### Search among crystals that contain aluminium for a given elastic constant C11

The task is to find which of 11 crystals that contain aluminium has an elastic constant C11 of 114.96 GPa, within 8.00 GPa. Single-candidate runs with PET-OMAD-S in UPET 0.3.1 are used. Earlier calculations give the following values of the volume per atom for the candidates.

| candidate | structure | volume per atom (Å³) |
|---|---|---|
| AlGa3In2N6 | P3m1 | 12.6 |
| Al2PtRh | P4/mmm | 13.7 |
| Ti2Al5Mo | P4/mmm | 15.3 |
| Sc2Al2GaN5 | R3m | 12.1 |
| AlAg2Pt2As | P4mm | 16.8 |
| AlBiAsP | P3m1 | 27.4 |
| InAlSb2 | R3m | 31.7 |
| Al4Sb3As | R3m | 27.5 |
| Hf2AlC | R-3m | 16.3 |
| LiAlPI | R3m | 25.3 |
| TiTaVAl5 | P4/mmm | 15.3 |

Earlier results for crystals that contain aluminium show that those with a larger volume per atom mostly have a lower elastic constant C11. This guides the choice of candidates.

The first candidate is Al2PtRh. Its elastic constant C11 comes out as 185.62 GPa. This is too high, so a crystal with a larger volume per atom is next: AlAg2Pt2As, with a volume per atom of 16.8 Å³. It gives 143.90 GPa. The result is too high. LiAlPI, with a larger volume per atom of 25.3 Å³, follows and gives 39.42 GPa. The closest result was that of AlAg2Pt2As, 143.90 GPa. By the computed values and the search rule, the wanted volume per atom lies between 16.8 Å³ and 25.3 Å³. The list of untried candidates contains none in this range, and the search ends here without a match.